# Screening crystals of space group C2/m for a chosen value of the band gap

Which of 12 crystals of space group C2/m has a band gap of 1.460 eV, within 0.100 eV, is settled here by calculating the candidates one after another with WC in Quantum ESPRESSO. The crystal structures had been relaxed beforehand with PBEsol.

The mean atomic mass is already known for every candidate and is listed below.

| candidate | mean atomic mass (u) |
|---|---|
| Mn2CrTe3 | 90.78 |
| VPO5 | 23.13 |
| Sc3In2N5 | 43.45 |
| Sc5Al2N7 | 26.91 |
| HfTiO4 | 48.39 |
| Mn2CrS3 | 43.01 |
| LiNbO3 | 29.57 |
| Li2ScBiS4 | 49.51 |
| Mg2P2O7 | 20.23 |
| Mn2CrSe3 | 66.46 |
| Bi | 208.98 |
| ZrTiO4 | 33.85 |

The choice of the next candidate draws on earlier results for crystals of space group C2/m: there, a higher mean atomic mass mostly accompanies a smaller band gap. With Mn2CrSe3 as the first candidate, the result is 0.000 eV. Too low a result points to a lower mean atomic mass, and VPO5, at 23.13 u, is calculated next, yielding 1.748 eV. A straight line through the last two results puts the target at a mean atomic mass of about 30.27 u. Of the candidates left, LiNbO3 comes nearest at 29.57 u, and it gives 3.637 eV. Against the rule of thumb, LiNbO3 lands further from the target, which shows that mean atomic mass alone does not decide the outcome. The search goes on. Next comes Li2ScBiS4, chosen for its higher mean atomic mass of 49.51 u because the last result was too high, and it yields 1.501 eV. This crystal is therefore the one that was sought.